# Searching films that contain potassium for a wanted ionisation energy

Out of 12 films that contain potassium, which one has an ionisation energy of 3.94 eV (within 0.10 eV)? To find out, we calculated the ionisation energy for the candidates one after the other, using r2SCAN in GPAW 26.7.0.

Earlier calculations give us the band gap of each candidate, listed in the following table.

```
candidate     crystal structure    film  band gap (eV)
KHgAs(11-20)           P6_3/mmc   9.0 Å           1.06
KCl(110)              CsCl type  15.9 Å           5.13
KYS2(11-20)                R-3m   8.1 Å           2.90
KCSN(010)                  Pbcm  13.1 Å           4.62
KSnAs(10-10)             P6_3mc   3.6 Å           0.70
KClO3(11-20)                R3m   5.7 Å           6.09
KSeCN(010)                 Pbcm  16.7 Å           4.19
RbKIBr(110)              P4/mmm   6.9 Å           4.82
RbK2Cl3(010)               Immm   6.4 Å           5.62
KCdSb(100)               P4/nmm  19.2 Å           0.53
KInS2(11-20)               R-3m   7.9 Å           2.95
RbKS3(100)               Cmc2_1  11.0 Å           1.73
```

For films that contain potassium, a larger band gap usually goes along with a higher ionisation energy, based on earlier results. This helped us choose the next candidate.

We started with KCdSb(100), which gives 3.35 eV.

The result is too low. RbKS3(100), with a band gap of 1.73 eV, is a candidate with a larger band gap, and it gives 4.79 eV.

Drawing a straight line through the two latest results, we expect the target near a band gap of 1.02 eV. The closest remaining candidate is KHgAs(11-20) at 1.06 eV, which gives 3.99 eV.

So this is the crystal we were looking for.